I want to know at which share of Ga replaced by Al the density of Ga2PN (Pmn2_1) reaches 3.8 g/cm³, within 0.1 g/cm³. I answer this with MACE-MPA-0 calculations in MACE. The available runs cover 0, 25, 50, 75 and 100 % and nothing in between.

At 75 % the result is 3.3 g/cm³. The result lies below the target. I do not yet know which way to go, so I try 100 %, which gives 2.8 g/cm³.

Drawing a straight line through the last two results puts the target at about 50 %. At 50 %, the nearest setting I can use, the result is 3.8 g/cm³. This result meets the target within the tolerance, and three runs were enough.

The table below gives every run, in the order in which I ran them.

\begin{tabular}{lr}
\hline
share replaced (\%) & density (g/cm³) \\
\hline
75 & 3.3 \\
100 & 2.8 \\
50 & 3.8 \\
\hline
\end{tabular}